At which strain along [100] under uniaxial stress does Si7Ge3 (Cm) reach a mean nearest-neighbour distance of 2.4373 Å, within 0.0007 Å? We settle this with GFN1-xTB calculations done in tblite 0.8.0. Only the settings -1.2, 0, +1.2 and +2.4 % are available for runs.

The first run, at 0 %, gives 2.4334 Å. Our current value was too low. Physics helps here: stretching a crystal usually moves its atoms apart. That fixes the side of the next setting, +2.4 %, and the run there gave 2.4401 Å. A straight line through the last two runs reaches the target at about +1.4 %. The nearest setting available is +1.2 %, and it gives 2.4378 Å. That result falls inside the tolerance, and the search ends after three runs.